### Search for a target substitution energy among point defects in crystals that contain germanium

The aim is to find which of 12 point defects in crystals that contain germanium has a substitution energy of 3.60 eV, within 0.20 eV. The substitution energy is calculated with LDA in VASP, one candidate at a time. The table below lists the distance to the site's neighbours of each candidate, taken from earlier calculations.

| candidate | crystal structure | defect | mean distance to neighbours (Å) |
|---|---|---|---|
| Si3Ge3N8 | C2 | Sb-doped, cell of 28 atoms | 2.053 |
| Zn2GeSnO6 | R3 | Au-doped, cell of 40 atoms | 2.134 |
| Mg2SiGeO6 | R3 | Cu-doped, cell of 40 atoms | 2.089 |
| SrLi2GeS4 | I-42m | Sb-doped, +0.8% biaxial strain in the (001) plane, cell of 32 atoms | 2.454 |
| SiGeO4 | P-42_1m | B-doped, cell of 24 atoms | 1.936 |
| Si9Ge | R3m | As-doped, cell of 40 atoms | 2.420 |
| Si7Ge | R3m | Al-doped, cell of 32 atoms | 2.405 |
| MgGeN2 | Pna2_1 | Cu-doped, cell of 32 atoms | 2.026 |
| Mg2SiGeN4 | Pc | C-doped, cell of 32 atoms | 2.017 |
| Ti4AlGeC2 | P-6m2 | Si-doped, cell of 32 atoms | 2.855 |
| SiGeSn2O8 | C2/m | Bi-doped, cell of 36 atoms | 2.153 |
| GeSn3O8 | Immm | Bi-doped, cell of 24 atoms | 2.153 |

Earlier results for point defects in crystals that contain germanium show that those with a larger distance to the site's neighbours mostly have a lower substitution energy. This guides the choice of candidates.

1. The first candidate is C-doped Mg2SiGeN4, whose substitution energy comes out as 4.65 eV.
2. The result lies above the target, so the search turns to Bi-doped SiGeSn2O8, whose distance to the site's neighbours of 2.153 Å is larger. Its calculated value is 3.54 eV.

Since this result is within the tolerance of the target value, the search among the candidates is complete.